**Search among crystals that contain gallium for a target band gap**

Among 13 crystals that contain gallium, one with a band gap of 1.29 eV within 0.05 eV is sought. PBEsol calculations in FLEUR MaX-R8.1 treat one candidate at a time. The crystal structures were relaxed beforehand with r2SCAN.

Candidates listed with their known mean atomic mass:

\begin{tabular}{lrr}
\hline
candidate & structure & mean atomic mass (u) \\
\hline
GaAlN2 & Pca2\_1 & 31.18 \\
GaMo3 & Pm-3n & 89.39 \\
AlGaInN3 & Imm2 & 42.26 \\
GaIn3N4 & P3m1 & 58.78 \\
Ga4SbAs3 & P-43m & 78.18 \\
Al2GaAsP2 & P3m1 & 43.43 \\
AlGa2AsP2 & I-4m2 & 50.55 \\
Ga3Ru & P4\_2/mnm & 77.56 \\
Ga2Cu3Ag & P3m1 & 72.99 \\
Al3Ga5C6 & Pm & 35.83 \\
Ga3In5Pt4 & P-43m & 130.30 \\
GaAl3As4 & Amm2 & 56.29 \\
Ga2AsN3 & R3 & 42.73 \\
\hline
\end{tabular}

Among crystals that contain gallium, a higher mean atomic mass has mostly gone with a smaller band gap in earlier results. The choice of the next candidate relies on this, within crystals that contain gallium only.

A first calculation for GaMo3 yields 0.00 eV.

This is too low, so a crystal with a lower mean atomic mass is next: Al2GaAsP2, with 43.43 u. It gives 1.30 eV.

This crystal is the one that was looked for. No further candidates are checked.